## The search for a specified volume per atom among crystals of two elements

Which of 10 crystals of two elements has a volume per atom of 29.22 Å³, to within 0.60 Å³? To answer this, the volume per atom is calculated for one candidate at a time, with PBE+SOC in VASP. As a guide, the table below shows the mean atomic mass of each candidate, known beforehand.

| candidate | mean atomic mass (u) |
|---|---|
| CdSe (zinc blende) | 95.7 |
| NbAs (rock salt) | 83.9 |
| GdO (zinc blende) | 86.6 |
| HgTe (I-4m2) | 164.1 |
| ZrB (rock salt) | 51.0 |
| KBr (CsCl type) | 59.5 |
| GaSb (zinc blende) | 95.7 |
| ZrB2 (P6/mmm) | 37.6 |
| CdSe (rock salt) | 95.7 |
| NbP (I4_1md) | 61.9 |

Since earlier results for crystals of two elements show the volume per atom mostly to be larger when the mean atomic mass is higher, the candidates are chosen with this in mind.

We start with CdSe (rock salt). Its volume per atom is 23.74 Å³. That is too low, so the next candidate is a crystal with a higher mean atomic mass: HgTe, whose mean atomic mass is 164.1 u. It gives 28.95 Å³. This crystal is therefore the one we were looking for, and no further candidates need checking.